The search covers 10 crystals of space group P3m1. Effective hole mass is calculated successively with LDA in GPAW until a value within 0.010 mₑ of 0.283 mₑ is found. Input structures: relaxed with PBEsol. The table lists the minimum direct gap of every candidate, taken from earlier calculations.

| candidate | minimum direct gap (eV) |
|---|---|
| Si4SnC5 | 2.4 |
| Be3Cd3SeS5 | 1.5 |
| Cd6SeS5 | 0.6 |
| Ag2ICl | 0.7 |
| ZnBe3Se2S2 | 3.1 |
| Al3Sb2As | 0.3 |
| Zn3Cd3SeS5 | 1.0 |
| Al3AsP2 | 2.3 |
| ZnSiN2 | 0.9 |
| Zn2Cd2SeS3 | 0.6 |

Among crystals of space group P3m1, a larger minimum direct gap has mostly gone with a larger effective hole mass in earlier results, and the search uses this.

The search starts with ZnSiN2, which gives 0.684 mₑ.

This is too high, so a crystal with a smaller minimum direct gap is next: Al3Sb2As, with 0.3 eV. It gives 0.164 mₑ.

Below target. A candidate with a larger minimum direct gap is taken: Cd6SeS5, minimum direct gap = 0.6 eV, giving 0.292 mₑ.

Search complete: this crystal meets 0.283 mₑ.